# Adjusting the lattice parameter b of CaZr2PbO6 (Amm2) by pressure

This section describes a search for the pressure that brings the lattice parameter b of CaZr2PbO6 (Amm2) to 7.84 Å, within 0.01 Å. All runs use PBEsol in SIESTA. Runs can be carried out at 0, 4, 8 and 16 GPa only.

A first calculation is carried out at 0 GPa. It gives 8.11 Å. The present value is too high. As pressure usually shortens the lattice parameters, the appropriate next setting is 4 GPa. The calculation at this setting gives 8.04 Å. A straight line through the last two runs reaches the target at about 15.4 GPa. The nearest available setting is 16 GPa, which gives 7.85 Å. This result is within the tolerance, and the search ends after three runs.